**Setting the minimum direct gap of BN (P6_3/mmc) by variation of strain along [1-100] under uniaxial stress**

For BN (P6_3/mmc), the strain along [1-100] under uniaxial stress was sought at which the minimum direct gap equalled 3.07 eV to within 0.01 eV. The minimum direct gap was calculated with LDA using SIESTA. Only the settings 0, +1.2, +2.4 and +3.6 % were accessible to the calculations.

The first run, at 0 %, gave 3.23 eV. Because the opening run sat at an extreme of the range and its result exceeded the target, the search continued from the one side left open. Setting +1.2 % was tried next and yielded 3.18 eV. A linear estimate from the last two runs placed the target near +3.8 %. The run was made at the closest available setting, +3.6 %, and gave 3.07 eV. The value was within the tolerance, so the search concluded after three runs.

The table below lists each of these runs in the order in which it was performed.

<table>
<tr><th>strain (%)</th><th>minimum direct gap (eV)</th></tr>
<tr><td>0</td><td>3.23</td></tr>
<tr><td>1.2</td><td>3.18</td></tr>
<tr><td>3.6</td><td>3.07</td></tr>
</table>